This section describes a search among 9 crystals of space group R3m that contain sulfur for a transverse speed of sound of 3.07 km/s (tolerance 0.03 km/s). Candidates were calculated sequentially with PET-OMat-S in UPET. The following table gives the known mean atomic mass for every candidate.

| candidate | mean atomic mass (u) |
|---|---|
| NbCu3Se3S | 69.1 |
| MgBe3HgS5 | 41.2 |
| Zn4HgS5 | 62.2 |
| Pb7Se3S4 | 129.7 |
| Mg3Hg2Se3S2 | 77.5 |
| MgHg4SeS4 | 103.4 |
| CdZnS2 | 60.5 |
| Mg5Se4S | 46.9 |
| In4CdP4S | 72.8 |

Earlier results for crystals of space group R3m that contain sulfur show that those with a higher mean atomic mass mostly have a lower transverse speed of sound, and this trend was used to guide the choice of candidates.

The first candidate is NbCu3Se3S, for which the transverse speed of sound comes out at 2.12 km/s. Since the result is too low, a candidate with a lower mean atomic mass was selected, namely MgBe3HgS5 (41.2 u), which gives 3.08 km/s. This crystal meets the requirement, and no further candidates were examined.